Finding the right pressure for a chosen density in Sc3GaO6 (R3)

The goal is a density of 4.6 g/cm³ for Sc3GaO6 (R3), give or take 0.1 g/cm³. The question is what pressure gets there. We use CHGNet 0.3.0 calculations in the chgnet package to find out. Runs were possible at a fixed set of settings only. These were 0, 5, 10 and 20 GPa.

We start at 0 GPa. The result is 4.1 g/cm³. The current value is too low. Here the physics helps, since pressure raises the density. The next setting is therefore 10 GPa. It gives 4.3 g/cm³. A linear estimate puts the target at roughly 25.0 GPa. We try 20 GPa, the nearest setting, and get 4.6 g/cm³. The value is within the tolerance. No further runs are needed.